The aim here is to find the share of O replaced by S at which the formation energy of ScBO3 (R-3c) reaches -1.70 eV/atom, within 0.10 eV/atom. Calculations with PBE in the unnamed plane-wave code provide the answer. Runs are available at 0, 33.3, 66.7, 83.3 and 100 % and at no other settings.

The search begins at 100 %, where the result is -1.07 eV/atom. The search began at the edge of the range, where the result turned out too high. That narrowed the options to settings on one side only, and the following run, with 66.7 %, gives -1.71 eV/atom. This is within the tolerance of the target value, so no further runs are needed.